## Tuning the mean nearest-neighbour distance of AlGa (R-3m) by biaxial strain in the (10-10) plane

The aim was to find the biaxial strain in the (10-10) plane at which AlGa (R-3m) attained a mean nearest-neighbour distance of 2.8810 Å within 0.0040 Å. Calculations were performed with PBE in GPAW 26.7.0. Only the settings -3, -1.5, 0 and +1.5 % were available for the calculations.

A first calculation was performed at 0 % and yielded 2.8705 Å.

The next step followed from the fact that stretching a crystal usually moves its atoms apart. Given that the value so far was too low, +1.5 % was evaluated and produced 2.8917 Å.

No setting satisfied the tolerance. The target of 2.8810 Å fell between the results for 0 % and +1.5 %, which are neighbours among the available settings. 0 % gave the nearest value, 2.8705 Å. A straight-line interpolation between the two results reached the target at about +0.7 %.